Finding the thickness of a film with (110) faces that gives BAs (zinc blende) a wanted ionisation energy

For BAs (zinc blende), we look for the thickness of a film with (110) faces that brings the ionisation energy to 5.279 eV, within 0.006 eV. Each setting is calculated with r2SCAN, using GPAW. The calculations are limited to 6.8, 11.8, 16.9 and 22 Å, and no other settings are possible.

We start at 22 Å and obtain 5.261 eV. First run: extreme setting, value too low. Only the settings on one side remain, so 16.9 Å comes next. Result: 5.277 eV. Since this lies within the tolerance, the setting is accepted and the search ends.